# Protocol: the strain along [001] under uniaxial stress needed for a target density of Sr2ZnBi2 (Ibam)

Using SevenNet with SevenNet-l3i5, I determine at which strain along [001] under uniaxial stress the density of Sr2ZnBi2 (Ibam) is 6.22 g/cm³, to within 0.01 g/cm³. My calculations are restricted to the settings -1.2, 0, +1.2 and +2.4 %, so I cannot evaluate any value in between.

Run 1 is at 0 %. It gives 6.28 g/cm³.

The last run left the value too high. Given that stretching a crystal usually lowers its density, the next setting should be +2.4 %. With it I get 6.22 g/cm³. This is close enough to 6.22 g/cm³, so no further run is needed.